Step by step: reaching a chosen mean nearest-neighbour distance in Ba3Ti2SnO9 (Cmmm) by changing the pressure

We want to find the pressure at which Ba3Ti2SnO9 (Cmmm) has a mean nearest-neighbour distance of 2.1221 Å, allowing 0.0020 Å either way. Each run is a calculation with r2SCAN in VASP. Runs are available at 0, 2.5, 5 and 10 GPa and at no other settings.

We start at 0 GPa and get 2.1566 Å.

It helps to recall that pressure usually brings the atoms closer together. With the value too high, this points us toward 5 GPa, which gives 2.1381 Å.

A linear estimate from the last two runs points to about 9.3 GPa. The nearest setting available is 10 GPa, and there the result is 2.1215 Å.

This lies within the tolerance, so we are done.